## Matching a specified volume per atom among crystals that contain tungsten

Target: volume per atom of 9.917 Å³, tolerance 0.300 Å³. Candidates: 11 crystals that contain tungsten. Method: PBEsol. Program: VASP 6.6.1. Calculations are made one candidate at a time.

Candidates and their known mean atomic mass:

| candidate | structure | mean atomic mass (u) |
|---|---|---|
| W3Mo2Si10 | C2/m | 68.3 |
| La2WO6 | P2_12_12_1 | 62.0 |
| Ni5IrWMo | Amm2 | 95.7 |
| W4Mo3 | C2/m | 146.2 |
| Ta2W2Mo | Fmm2 | 165.1 |
| TaNbW2As8 | Cm | 103.4 |
| W4C3 | R-3m | 110.2 |
| TiW7 | P-4m2 | 166.8 |
| NbWCN | P3m1 | 75.7 |
| CrW2Mo5N8 | Pm | 63.2 |
| W2SiGeO8 | C2/m | 49.7 |

In earlier results for crystals that contain tungsten, crystals with a higher mean atomic mass mostly also had a larger volume per atom, and this is used to direct the search.

Candidate 1: Ta2W2Mo. Calculated volume per atom: 16.327 Å³. Above target. Selecting a lower mean atomic mass: W3Mo2Si10, mean atomic mass 68.3 u, result 13.344 Å³. The value is too high. W2SiGeO8, with its lower mean atomic mass of 49.7 u, is calculated next and yields 9.818 Å³. W2SiGeO8 meets the target with 9.818 Å³. The search required three runs.